Which of the 11 crystals of space group P2/m that contain nickel has a maximum zone-centre phonon frequency without LO shift of 352.15 cm⁻¹, within 6.00 cm⁻¹? We calculate the maximum zone-centre phonon frequency without LO shift of one candidate after another with MACE-MPA-0 in MACE.

For each candidate, the mean atomic mass is known in advance, as the following table shows.

| candidate | mean atomic mass (u) |
|---|---|
| Ni2AgAu | 105.6 |
| Fe3Co2Ni | 57.3 |
| NiMo3 | 86.6 |
| Fe3CoNi8 | 58.0 |
| Mn2Fe3Ni5 | 57.1 |
| NiPtRu2 | 114.0 |
| NaLiNi2O4 | 26.4 |
| Fe2CoNi | 57.3 |
| FeCoNi | 57.8 |
| Al2CoNi | 42.9 |
| Al7Co2Ni5 | 42.9 |

Since earlier results for crystals of space group P2/m that contain nickel show that a higher mean atomic mass mostly comes with a lower maximum zone-centre phonon frequency without LO shift, we choose the next candidate with this in mind. Beginning with Mn2Fe3Ni5, we find a maximum zone-centre phonon frequency without LO shift of 258.68 cm⁻¹. The value is too low. A lower mean atomic mass should help, so we take NaLiNi2O4, whose mean atomic mass is 26.4 u, and obtain 473.31 cm⁻¹. The value is too high. A higher mean atomic mass should help, so we take Al2CoNi, whose mean atomic mass is 42.9 u, and obtain 348.38 cm⁻¹. We have therefore found the crystal in question and can stop here.